### Searching over the biaxial strain in the (001) plane for a wanted band gap of Hg2SO4 (P2/c)

We vary the biaxial strain in the (001) plane for Hg2SO4 (P2/c). The goal is a band gap of 3.91 eV, within 0.01 eV. The calculations use PBE0@PBE in GPAW. The structures used here come from an earlier relaxation with r2SCAN+D3(BJ). Only a fixed set of settings is available. These are -3, -2, -1 and 0 %.

At 0 %, the first run gives 3.85 eV.

The first run was made at an extreme setting. Its result was too low. That leaves only the settings on one side. The next choice is -1 %, which gives 3.91 eV. The result agrees with 3.91 eV within the tolerance. The search ends after two runs.